For Ga2AsP (R3m), we search for the biaxial strain in the (0001) plane that gives a mean nearest-neighbour distance of 2.388 Å, with a tolerance of 0.001 Å. The calculations use PBEsol in VASP. Runs can only be done at the following settings: -1, 0, +1 and +2 %.

At −1 %, our first calculation gives 2.370 Å.

A value that is too low has to be corrected, and because stretching a crystal usually moves its atoms apart, the correction means going to +1 %. That run gives 2.388 Å.

That is close enough to 2.388 Å, and the search ends after two runs.